To find which of 13 crystals that contain bismuth reaches an effective electron mass of 0.267 mₑ to within 0.030 mₑ, candidates were calculated in turn using PBE as implemented in VASP 6.6.1.

For each candidate, the band gap had already been calculated. These values are as follows.

```
candidate      structure  band gap (eV)
LuBiO3              P3m1          1.975
LaGa2BiO6          P-3m1          2.232
LiBiTe2             R-3m          1.078
NaBiO2              R-3m          0.987
Sc2BiSbTe4Se2         Pm          0.405
InCu2BiO4           P2/m          1.332
TaBiO4              Cmmm          1.842
Cs2Mg2BiSb          P4mm          0.729
Al8Bi2Sb3As3        Fmm2          0.489
NaBiSO            I4_1md          0.500
La3BiCl4O4          I4mm          3.969
Cs3BiSbCl9          P3m1          2.836
Na2Bi2Te3Se         Imm2          0.441
```

Earlier results for crystals that contain bismuth show that those with a larger band gap mostly have a larger effective electron mass, and this trend guided the choice.

The search begins with NaBiO2, which gives 0.342 mₑ.

This is too high, so a crystal with a smaller band gap is taken next: Cs2Mg2BiSb, with a band gap of 0.729 eV. It gives 0.273 mₑ.

Its result meets the target of 0.267 mₑ within the tolerance, which identifies it as the crystal sought.